Using GPAW with PBE, I went through 16 films that contain arsenic one at a time to find one with a work function of 4.787 eV, within 0.040 eV. Earlier calculations give the mean nearest-neighbour distance of every candidate, listed below.

```
candidate        crystal structure                     film  mean nearest-neighbour distance (Å)
TaAs(100)                   I4_1md                    5.2 Å                               2.5822
LuYAs2(001)                      –  12 Å, Lu at the surface                               2.8435
MoAs(001)                        –  10 Å, Mo at the surface                               2.4987
NbAs2(100)                    C2/m                   16.4 Å                               2.6340
NaSn2As2(11-20)               R-3m                    8.1 Å                               2.7445
Sc2AlAs3(001)                 Immm                   11.5 Å                               2.6095
SrCoAgAs2(100)              P4/nmm                    6.5 Å                               2.5830
CoAuAs2(11-20)               P-3m1                    7.7 Å                               2.4017
Al5Sb3As2(100)                   –  14 Å, As at the surface                               2.7086
AlGa4As5(100)                  I-4                    4.5 Å                               2.4349
SrCo2As2(101)               I4/mmm                   11.3 Å                               2.4576
AlGeAsSe(110)               P4/mmm                   16.4 Å                               2.6185
Nb3AsP2(010)                  Imm2                    5.1 Å                               2.4777
Nb2As3P(100)                  C2/m                    4.6 Å                               2.6034
Mn3AsP2(100)                     –   8 Å, As at the surface                               2.3451
RuAs2(100)                    Pnnm                    8.2 Å                               2.4162
```

For films that contain arsenic, previous results show the work function is mostly smaller where the mean nearest-neighbour distance is larger. We use this to pick the next candidate.

The first run is for Nb2As3P(100): 4.618 eV. Too low. Going to a smaller mean nearest-neighbour distance, I picked TaAs(100) (2.5822 Å), which gives 4.646 eV. The result is below the target, so the next candidate should have a smaller mean nearest-neighbour distance. MoAs(001) has 2.4987 Å and comes out at 3.541 eV. With MoAs(001), the result moved off target despite its mean nearest-neighbour distance. The search goes on. Since the value is too low, a candidate with a smaller mean nearest-neighbour distance is chosen next. This is Mn3AsP2(100), whose mean nearest-neighbour distance is 2.3451 Å, and its result is 4.829 eV. The last two results, joined by a straight line, point to a mean nearest-neighbour distance of about 2.3501 Å. Among the candidates left, CoAuAs2(11-20) is nearest, with 2.4017 Å, and gives 4.878 eV. Against the rule of thumb, CoAuAs2(11-20) moved away from the target. Mean nearest-neighbour distance is a guide, not the whole story. As the result is too high, the search moves to a larger mean nearest-neighbour distance, choosing RuAs2(100) (2.4162 Å). This gives 4.783 eV. That matches the target of 4.787 eV, and the search is done after six runs.